This search looks for the share of Cs replaced by Rb at which the Debye temperature of CsF (rock salt) comes to 180.59 K, to within 3.00 K. PET-OMAD-S calculations, run in UPET. The available settings are 0, 25, 50, 75 and 100 %, and no others can be run.

At 100 % the result is 230.32 K.

Too high on the first run, which already used an extreme setting. The search can only continue on the opposite side. 75 % gives 209.73 K.

A straight line through the last two runs reaches the target near 40 %. Nearest available setting 50 % gives 195.08 K.

Straight-line estimate: 25 %. Next run at 25 %, the nearest available, returns 180.84 K.

This result is close enough to 180.59 K, and the search ends.